Which of 10 films that contain gallium has an ionisation energy of 6.157 eV, within 0.050 eV? The ionisation energy is calculated for one candidate at a time, with HSE06@PBE in GPAW 26.7.0. The calculations used structures relaxed beforehand with r2SCAN.

For each candidate, the band gap was calculated earlier. These values appear below.

| candidate | crystal structure | film | band gap (eV) |
|---|---|---|---|
| AlGa2Sb2As(100) | Imm2 | 4.3 Å | 1.4 |
| GaBP2(11-20) | R3m | 7.1 Å | 1.5 |
| GaAgO2(11-20) | R-3m | 7.5 Å | 1.9 |
| Al2GaSb3(010) | Imm2 | 19.6 Å | 1.2 |
| YGaIn2N4(010) | Cm | 3.6 Å | 2.5 |
| Al2Ga2AsP3(010) | Cm | 3.9 Å | 2.8 |
| Ga2O3(100) | C2/m | 6.0 Å | 3.9 |
| CsGaS2(001) | C2/c | 8.3 Å | 3.8 |
| GaBN2(11-20) | P3m1 | 7.2 Å | 3.3 |
| Al4GaSb4As(010) | Cm | 4.3 Å | 2.1 |

The search was guided by earlier results for films that contain gallium. In these, the ionisation energy is mostly higher where the band gap is larger.

First, Ga2O3(100) is tried. It gives an ionisation energy of 8.342 eV. The result is too high. The next crystal, GaBP2(11-20), has a smaller band gap of 1.5 eV. It yields 5.783 eV. A straight line through the last two results puts the target at a band gap of about 1.9 eV. Of the remaining candidates, GaAgO2(11-20) comes nearest, with 1.9 eV. It gives 6.197 eV. This crystal is therefore the one sought.